Task: among 10 crystals that contain copper, find one with a mean nearest-neighbour distance of 2.6591 Å, within 0.0300 Å. Method: CHGNet 0.3.0. Program: the chgnet package. One candidate per run. The candidates, with their known mean atomic mass:

```
candidate    structure  mean atomic mass (u)
Cu2As2O7          C2/m                    35
CuCl          wurtzite                    49
InCuSe2          I-42d                    84
AlCu         CsCl type                    45
MgZn4CuO6         P3m1                    37
CoCu2Pd3Sn6      P-3m1                   101
Al3CoCu           I4mm                    41
SrScCu10        P6/mmm                    64
CuGeO3             R-3                    37
ZnNiCu2         P4/mmm                    63
```

Earlier data on crystals that contain copper: mean atomic mass and mean nearest-neighbour distance mostly rise together. So a higher mean atomic mass points to a larger mean nearest-neighbour distance. This guides the selection.

The first candidate, Cu2As2O7, gives 1.7519 Å.

Too low. So the next candidate has a higher mean atomic mass. This is CoCu2Pd3Sn6, at 101 u. Result: 2.6516 Å.

It meets the target of 2.6591 Å within the tolerance. The search stops after two runs.